# Finding the pressure that gives ZrHfNbVO8 (I-4) a chosen lattice parameter a

The task is to find the pressure at which the lattice parameter a of ZrHfNbVO8 (I-4) reaches 4.9879 Å, within 0.0020 Å. We answer this with r2SCAN calculations in the unnamed plane-wave code. Runs are limited to 0, 1.5, 3, 4.5 and 6 GPa, and no other setting can be chosen.

A first run at 0 GPa yields 4.9980 Å. The current value is too high. Since pressure usually shortens the lattice parameters, the next setting has to lie on the side that corrects this, which is 1.5 GPa. It gives 4.9875 Å. With that, the target is reached within the tolerance and the workflow stops. From interpolation between the runs, the setting for exactly 4.9879 Å is about 1.44 GPa.